The question addressed here is at which biaxial strain in the (001) plane the mean nearest-neighbour distance of Au3Pd3Sn2 (Pmm2) reaches 2.83 Å, within 0.01 Å, and calculations with UPET at the PET-OMat-S level are used to answer it. In practice this question can only be addressed at -2.4, -1.6, -0.8 and 0 %, since these are the only settings at which runs are possible.

A calculation at 0 % provides the starting value of 2.87 Å. The result so far was too high, and since stretching a crystal usually moves its atoms apart, the next run used -0.8 %, which gave 2.86 Å. Continuing in the same direction, the next run at -1.6 % returns 2.83 Å. Since this meets the target of 2.83 Å within the tolerance, the search ended here, having required three runs in all.